Calculations with r2SCAN+rVV10 in the unnamed plane-wave code are made for one candidate at a time to find which of 10 films with (100) faces that contain nickel has a work function of 3.6 eV to within 0.1 eV.

The mean nearest-neighbour distance of each candidate is known from earlier calculations and is listed below.

```
candidate	crystal structure	film	mean nearest-neighbour distance (Å)
NiSn(100)	Pnma	8.8 Å	2.513
Nb2Ni(100)	I4/mcm	12.3 Å	2.535
NiGe(100)	Pnma	5.3 Å	2.323
NiAsO4(100)	I4_1md	9.3 Å	1.804
GaNi7P2(100)	I4/mmm	3.6 Å	2.219
NiRuGe2(100)	P2_1	9.5 Å	2.405
NiPdSi2(100)	Pmn2_1	6.8 Å	2.281
La2Ni2Sn(100)	P4/mbm	11.2 Å	2.666
NiSi(100)	Pnma	10.2 Å	2.258
CoNi2Si6(100)	Immm	3.8 Å	2.279
```

Earlier results for films with (100) faces that contain nickel show that those with a larger mean nearest-neighbour distance mostly have a smaller work function. This guides the choice of candidates.

Starting with La2Ni2Sn(100), the calculated work function is 2.5 eV. Too low. Moving to a smaller mean nearest-neighbour distance, NiRuGe2(100) (2.405 Å) is calculated and yields 4.5 eV. A straight line through the last two results puts the target at a mean nearest-neighbour distance of about 2.522 Å. Of the remaining candidates, NiSn(100) (2.513 Å) is nearest. It gives 4.7 eV. The value for NiSn(100) went the wrong way, which shows that mean nearest-neighbour distance is not all that counts. The search proceeds. Since the result is above target, Nb2Ni(100) is chosen for its larger mean nearest-neighbour distance of 2.535 Å. It gives 3.7 eV. This crystal meets the target, and no further candidates need to be checked.